This search looked for the strain along [010] under uniaxial stress at which SiGe (Pnma) had a mean nearest-neighbour distance of 2.3914 Å, within 0.0007 Å. All runs used Tersoff in LAMMPS. Only the settings 0, +1, +2 and +3 % were accessible to the calculations.

Starting at 0 %, the calculation returned 2.3821 Å. The value at that point was too low. Since stretching a crystal usually moves its atoms apart, the next run used +2 %, which gave 2.3910 Å. The value fell within the tolerance around the target of 2.3914 Å, which ended the search.